Among 14 films that contain sulfur, one with an ionisation energy of 5.649 eV (tolerance 0.070 eV) is sought. Each candidate is calculated separately, PBE in VASP. The table lists the mean nearest-neighbour distance of each candidate, taken from earlier calculations.

| candidate | crystal structure | film | mean nearest-neighbour distance (Å) |
|---|---|---|---|
| MgZn3Te2S2(11-20) | P3m1 | 6.3 Å | 2.4389 |
| CdS(11-20) | wurtzite | 10.5 Å | 2.5219 |
| Mg2TeS(010) | Cm | 8.7 Å | 2.5058 |
| Pb2TeS(110) | P4/mmm | 6.3 Å | 2.8675 |
| Mg5Te2S3(100) | I-4m2 | 8.6 Å | 2.5185 |
| Cd3TeSeS(11-20) | P3m1 | 8.8 Å | 2.6082 |
| AgBiS2(11-20) | R-3m | 4.0 Å | 2.4414 |
| ZnS(11-20) | P6_3mc | 9.6 Å | 2.3077 |
| Zn3SO2(110) | Cmc2_1 | 10.4 Å | 2.0274 |
| TiSnS4(110) | Imma | 7.6 Å | 2.4012 |
| Mg2SeS(11-20) | P3m1 | 8.3 Å | 2.4415 |
| KInS2(11-20) | R-3m | 5.9 Å | 2.6819 |
| Cd5Te2S3(100) | I-4m2 | 4.4 Å | 2.5766 |
| Pb3Se2S(001) | Immm | 13.0 Å | 2.8683 |

The choice of candidates follows a trend seen earlier for films that contain sulfur. Those with a larger mean nearest-neighbour distance mostly have a lower ionisation energy. Starting with Pb2TeS(110): 4.487 eV. Below target. Next is Mg2TeS(010), with a smaller mean nearest-neighbour distance of 2.5058 Å: 5.674 eV. That is within the tolerance around the target of 5.649 eV, so this crystal is the answer. The search took two runs.